This entry tracks a search for the biaxial strain in the (0001) plane that brings the band gap of AlGa5N6 (P31m) to 2.017 eV, within 0.010 eV, using PBE calculations in the unnamed plane-wave code. Calculations are available only at the following settings: -0.75, 0, +0.75 and +1.5 %.

The first run, at 0 %, gives 2.086 eV.

Too high so far, and one point is not enough to choose a direction. The second run, at +1.5 %, gives 1.906 eV.

A straight line through the last two runs reaches the target at about +0.57 %. The nearest available setting is +0.75 %, which gives 2.015 eV.

This is within the tolerance of the target, so the search stops here after three runs.